At what pressure does the lattice parameter c of SnSe2 (CdI2 type) come to 5.7616 Å, give or take 0.0300 Å? This search answers the question with PBE+D3(BJ) calculations run in VASP. Runs are available at 0, 2, 4, 6 and 8 GPa and at no other settings.

We begin at 8 GPa and obtain 5.4166 Å. The value obtained so far is too low. Since pressure usually shortens the lattice parameters, the next run uses 4 GPa, which gives 5.6428 Å.

At 2 GPa, the available setting closest to the linear estimate of 1.9 GPa from the last two runs, the result is 5.7770 Å. With this result inside the tolerance, we stop after three runs.